How the biaxial strain in the (100) plane controls the strain normal to the plane of BaSrHf2O6 (P4/mmm)

The question here is at which biaxial strain in the (100) plane the strain normal to the plane of BaSrHf2O6 (P4/mmm) reaches 1.10 %, within 0.10 %, and we answer it with PET-OMat-S calculations in UPET. Now, runs can be done at -2, -1, +1 and +2 %, but not at any other setting.

Beginning at +1 %, the result is −0.49 %.

The value so far is too low, and since a crystal that is stretched in a plane usually gets thinner across it, the next setting to try is −1 %, which gives 0.51 %.

The linear estimate from the last two runs is about −2.2 %. We take −2 %, as close as we can get, which gives 1.05 %.

That is close enough, and with three runs made the search is finished.